Using PET-MAD-S 1.6+D3(BJ) in UPET, we compute the mean nearest-neighbour distance of 17 crystals that contain titanium one by one until a candidate reaches 2.43 Å within 0.03 Å.

For every candidate, the mean atomic mass is already known and appears in the table below.

\begin{tabular}{lr}
\hline
candidate & mean atomic mass (u) \\
\hline
ZrTi3O8 (C222) & 30.23 \\
Ti3Cu2P6TeO24 (R3) & 26.89 \\
TiSi4C5 (R3m) & 22.03 \\
TiNF (half-Heusler) & 26.96 \\
TiMo3Se2S6 (Cm) & 57.17 \\
ZrTiPb2O6 (I4mm) & 64.95 \\
TiSiO4 (P321) & 23.32 \\
ZrTiS6 (Pm) & 41.43 \\
MgTi2O5 (Cmcm) & 25.00 \\
TiO2 (Pbcn) & 26.62 \\
ZrTiO4 (Pmma) & 33.85 \\
CaTiO3 (cubic perovskite) & 27.19 \\
Zr3TiSe4S4 (P3m1) & 63.81 \\
TiC (zinc blende) & 29.94 \\
Ti2SnPbO6 (I4mm) & 51.76 \\
TiSnO3 (P4mm) & 42.91 \\
Ti2AsPCl2 (Pm) & 45.42 \\
\hline
\end{tabular}

The choice follows a trend from earlier results: among crystals that contain titanium, a higher mean atomic mass mostly comes with a larger mean nearest-neighbour distance. We start with CaTiO3 and obtain a mean nearest-neighbour distance of 2.08 Å. This is too low, so we turn to a crystal with a higher mean atomic mass: Ti2AsPCl2, with a mean atomic mass of 45.42 u, gives 2.44 Å. The value matches the target of 2.43 Å within the tolerance, so this crystal ends the search after two runs.